We want the share of Cd replaced by Zn at which the longitudinal speed of sound of CdSe (wurtzite) reaches 3.5 km/s, within 0.1 km/s, and we find it with PET-OMAD-S calculations in UPET. We can only run calculations at 0, 25, 50, 75 and 100 %, so those are the settings we have to work with.

Our first try is at 75 %, and it comes out at 4.0 km/s. We're above the target, but with a single run we can't tell which direction helps. So we run at 25 % and get 3.7 km/s. That step goes the right way but not far enough, so we push on to 0 %, which gives 3.5 km/s. That falls inside the tolerance around the target, and we are done after three runs.

Here are all the runs we just went through, in the order we made them.

| share replaced (%) | longitudinal speed of sound (km/s) |
|---|---|
| 75 | 4.0 |
| 25 | 3.7 |
| 0 | 3.5 |